In this section I look among 9 crystals of space group R3 for one whose minimum optical phonon frequency is 123.64 cm⁻¹, to within 4.00 cm⁻¹. Each candidate was calculated in turn with MACE-MPA-0, using MACE. The candidates and their known mean atomic masses are as follows.

\begin{tabular}{lr}
\hline
candidate & mean atomic mass (u) \\
\hline
Al3GaS6 & 34.3 \\
LaRu2SbO6 & 55.9 \\
HfAg2WS6 & 77.0 \\
ZrAg2WS6 & 68.3 \\
Al3BiO6 & 38.6 \\
GaFe3O6 & 33.3 \\
ZnCdGe2O6 & 41.9 \\
TiAg2WS6 & 64.0 \\
LiAlSn2O6 & 36.7 \\
\hline
\end{tabular}

For crystals of space group R3, previous results indicate that the minimum optical phonon frequency is mostly lower when the mean atomic mass is higher. This tells me which candidate to take next.

A first calculation, for ZrAg2WS6, gives 43.81 cm⁻¹.

The result is below the target. Moving to a lower mean atomic mass, I took LiAlSn2O6, at 36.7 u, which gives 138.62 cm⁻¹.

From the last two results, a linear estimate gives a mean atomic mass of about 41.7 u for the target. The candidate left with the closest mean atomic mass is ZnCdGe2O6 (41.9 u), and it gives 85.33 cm⁻¹.

On a linear estimate, the target corresponds to a mean atomic mass of about 38.2 u. Among the candidates not yet tried, Al3BiO6 is closest with 38.6 u. Its result is 123.60 cm⁻¹.

This crystal is the one sought, and four runs were enough to find it.